### Which of the sheets that contain sulfur has the wanted effective hole mass?

Using r2SCAN+rVV10 in the unnamed code, we calculate the effective hole mass of 8 sheets that contain sulfur one at a time until one comes to 1.175 mₑ, within 0.080 mₑ. The following table summarises what earlier calculations tell us about the band gap of each candidate.

```
candidate	form	band gap (eV)
Pt2Sn3S10	2 layers	1.74
PtSn2Se3S3	single layer	1.25
Th2SeS5	single layer	1.99
W4S3O5	single layer	1.52
WS2	2 layers	1.51
SnS2	4 layers	1.85
In6Se5S	2 layers	1.53
ScGe2SbS5	single layer	0.93
```

Earlier results for sheets that contain sulfur show that those with a larger band gap mostly have a larger effective hole mass, and we use this to guide the choice.

We start with WS2, which gives 0.989 mₑ.

Since this falls short, the next candidate should have a larger band gap. We take In6Se5S, with 1.53 eV, and get 2.427 mₑ.

The value is too high. W4S3O5 has a smaller band gap, namely 1.52 eV, so it comes next, giving 1.141 mₑ.

Its value matches the target of 1.175 mₑ within the tolerance, so this is the crystal the search was meant to find.